# Dependence of the minimum direct gap of SiO2 (rutile) on the strain along [110] under uniaxial stress

The question is at which strain along [110] under uniaxial stress the minimum direct gap of SiO2 (rutile) reaches 7.63 eV, within 0.02 eV. Calculations with HSE06@PBE in GPAW provide the answer. The underlying structures are those obtained from an earlier relaxation with PBEsol. Only the settings -2, -1, 0, +1 and +2 % can be examined, as the runs are restricted to these values.

The value obtained at 0 %, the starting point, is 7.53 eV. To learn how the value responds, a second run at +1 % follows the first, too low, result. It gives 7.44 eV. A linear estimate based on the two most recent runs places the target near -1.1 %, so the next calculation is made at -1 %, the closest available setting. It yields 7.63 eV. This is close enough to the target of 7.63 eV, and the search ended after three runs.